The aim is the thickness of a film with (110) faces at which In2AsP (I-42d) has a minimum direct gap of 1.70 eV, within 0.06 eV. Runs with PBEsol in CP2K are used to find it. Geometries were taken from a prior relaxation with PBE. Runs are available only at 4.3, 8.6, 12.9 and 17.2 Å.

Starting at 17.2 Å gives a value of 0.52 eV.

With the extreme setting, the first result was too low. The search therefore continued on the one remaining side with 8.6 Å, which gave 0.97 eV.

The change was in the right direction but too small. Going further, to 4.3 Å, gives 1.73 eV.

The target of 1.70 eV is met within the tolerance, and the search is complete.